### Finding the pressure that gives GaIn6SbAs6 (R3m) the wanted density

Calculations with VASP at the r2SCAN level are employed to determine the pressure at which the density of GaIn6SbAs6 (R3m) equals 5.666 g/cm³ within 0.007 g/cm³. Because runs can be performed only at 0, 0.5, 1 and 1.5 GPa, the discussion that follows is confined to these settings.

The opening run is made at 0 GPa and returns 5.522 g/cm³. The result so far was too low, and since pressure raises the density, the next run used 1 GPa, which gave 5.617 g/cm³. A linear estimate based on the two latest runs gives roughly 1.52 GPa, and the calculation at the closest available setting, 1.5 GPa, returns 5.661 g/cm³. This lies within the tolerance, and the search ended there.